# Finding the share of Te replaced by S that gives CdTe (zinc blende) a chosen density

Calculations with PBEsol in VASP are used to find the share of Te replaced by S at which CdTe (zinc blende) has a density of 5.70 g/cm³, to within 0.05 g/cm³. The choice is limited to 0, 25, 50, 75 and 100 %, because runs were possible only at these settings.

The first run, at 50 %, gives 5.46 g/cm³. Because the value is too low and one run gives no direction, a second calculation is done at 25 %. The result is 5.67 g/cm³. The result lies close enough to 5.70 g/cm³ to count as a match, and the search stopped here.